This memo tracks a search through 8 films with (11-20) faces for an ionisation energy of 5.8 eV, within 0.1 eV. Each candidate is run separately with PBE+D3(BJ) in VASP 6.6.1. Before these calculations, the structures were relaxed with a different method, PBE. Earlier calculations give the following band gap for each candidate.

\begin{tabular}{lrrr}
\hline
candidate & crystal structure & film & band gap (eV) \\
\hline
Al2AsP(11-20) & R3m & 4.0 Å & 2.098 \\
AlGa2As3(11-20) & P3m1 & 8.1 Å & 1.106 \\
RbKH2(11-20) & R-3m & 6.2 Å & 2.131 \\
AlInSbP(11-20) & P3m1 & 8.5 Å & 0.935 \\
InN(11-20) & wurtzite & 7.2 Å & 0.517 \\
MgZnO2(11-20) & R-3m & 4.6 Å & 0.224 \\
Al2O3(11-20) & R-3c & 7.2 Å & 3.179 \\
AlBiO3(11-20) & R3c & 10.8 Å & 2.366 \\
\hline
\end{tabular}

Earlier work on films with (11-20) faces gives a useful rule of thumb: larger band gap, mostly higher ionisation energy. That is what steers the next pick. For the first candidate, AlGa2As3(11-20), the ionisation energy is 5.1 eV. We fell short, so the next pick has a larger band gap. That is Al2AsP(11-20), with 2.098 eV, giving 5.8 eV. This crystal fits the requirement, which wraps up the search after two runs.